Goal: find among 11 crystals that contain yttrium a crystal whose mean nearest-neighbour distance is 2.385 Å, within 0.030 Å. Each candidate was calculated separately with PBE in the unnamed code.

We used the known mean atomic mass of the candidates, listed here.

```
candidate   structure  mean atomic mass (u)
LuYAl2O6        I-42m                  41.4
YScSi          I4/mmm                  54.0
YAlP2            P3m1                  44.5
Ba2YNi4O8        Cmmm                  48.4
Y2Sc3GaN6          R3                  38.9
YVO3             Pnma                  37.6
LuYTi2O6       P4/mmm                  45.6
Y2AlN3           C2/m                  41.1
YCd4SbS4       P4/mmm                  78.9
YScInN3          P3m1                  48.5
YNbBe2SiGe      P-3m1                  50.1
```

The choice followed earlier results for crystals that contain yttrium, in which a higher mean atomic mass was mostly accompanied by a larger mean nearest-neighbour distance.

First calculated was YVO3, with a mean nearest-neighbour distance of 2.056 Å.

The result fell short of the target, so we went to YNbBe2SiGe, whose mean atomic mass of 50.1 u is higher. It gave 2.391 Å.

This was the crystal we were looking for, so the search ended after two runs.